Transverse strain of Ba2CaHf3O9 (Amm2) as a function of strain along [100] under uniaxial stress

I ran PET-OMAD-S in UPET to find the strain along [100] under uniaxial stress at which Ba2CaHf3O9 (Amm2) reaches a transverse strain of 0.42 %. The tolerance was 0.06 %. I can only run it at -2.4, -1.2, +1.2 and +2.4 %.

The first run, at −2.4 %, gives 0.55 %. The current value is too high. The relevant fact here is that a crystal that is stretched in one direction usually shrinks across it. Following it, the next setting is +1.2 %. That run gives −0.24 %. The results at −2.4 % and +1.2 % bracket the target. The next run was at −1.2 %, in between, and gives 0.26 %. The target of 0.42 % lies between the results for −2.4 % and −1.2 %. These two are neighbouring settings. Neither result is within the tolerance. The closer one is −2.4 %, with 0.55 %. A straight line between the two results would reach the target at about −1.9 %.